# Effective hole mass screening across crystals that contain barium

Target: an effective hole mass of 1.181 mₑ, within 0.070 mₑ, among 9 crystals that contain barium. Each candidate is calculated separately with LDA in SIESTA. Structures: relaxed with PBEsol prior to the calculations reported here. For each candidate, the minimum direct gap from earlier calculations is as follows.

```
candidate	minimum direct gap (eV)
Ba5As3H (P6_3/mcm)	0.46
Ba2YInSe5 (Cmc2_1)	1.01
Ba2NbAlO6 (P4/mmm)	0.75
Ba4NaBi3O (I4/mcm)	0.65
Ba2CaSn3O9 (Cmmm)	1.03
Ba3In2O6 (I4/mmm)	1.37
BaCO3 (Pnma)	4.35
BaF2 (Pnma)	6.88
Ba2ZrGeO6 (Amm2)	2.32
```

Trend for crystals that contain barium from earlier results: larger minimum direct gap, mostly larger effective hole mass. The search follows this trend.

Starting with Ba5As3H gives 0.204 mₑ. Since the result falls short of the target, the search turns to Ba3In2O6, whose minimum direct gap is larger, at 1.37 eV. Its result is 1.176 mₑ. This is within the tolerance of the target, so this crystal is the one sought.